Crystals of four elements selected by formation energy

Calculations with PBE+D3 in SIESTA 5.4.2, carried out for one candidate at a time, are used to find which of 9 crystals of four elements has a formation energy of -0.62 eV/atom within 0.05 eV/atom. Earlier calculations give the mean nearest-neighbour distance of each candidate, as listed in the following table.

```
candidate    structure  mean nearest-neighbour distance (Å)
BiSb3Te3Se3         Cm                               2.9324
MgZnCd2Te4      P222_1                               2.7435
Ga4Sb2AsP           Pm                               2.4902
MgCdHgTe3         C222                               2.7971
RbNaH2O2            Pm                               1.4966
MgHgTeSe           R3m                               2.6720
InCuP2O6            C2                               1.7071
Mg8As4Br3Cl       R-3m                               2.7424
Na2Ag2TeSe        P4mm                               2.9090
```

The choice of candidates rests on a trend seen in earlier results for crystals of four elements, where a larger mean nearest-neighbour distance mostly comes with a higher formation energy. MgCdHgTe3 is taken first and gives -0.43 eV/atom. As the result exceeds the target, the next candidate has a smaller mean nearest-neighbour distance. This is MgHgTeSe, at 2.6720 Å, which gives -0.66 eV/atom. The result matches the target of -0.62 eV/atom within the tolerance, so this is the crystal that was looked for.